### Zr2MoN3 (P-3m1): setting density by biaxial strain in the (0001) plane

This search looks for the biaxial strain in the (0001) plane at which the density of Zr2MoN3 (P-3m1) comes to 8.085 g/cm³, to within 0.010 g/cm³. PBEsol calculations, run in VASP. The available settings are -2, -1, 0, +1 and +2 %, and no others can be run.

Starting at +1 %: 7.920 g/cm³. As stretching a crystal usually lowers its density, a value that is too low calls for a step toward -1 %. That run gives 8.049 g/cm³.

Straight-line estimate: -1.6 %. Next run at -2 %, the nearest available, returns 8.120 g/cm³. Between -2 % and -1 % there is no further setting, and neither hits 8.085 g/cm³ within tolerance. Best result: -2 %, at 8.120 g/cm³. Interpolating linearly between the two gives about -1.5 % for the target.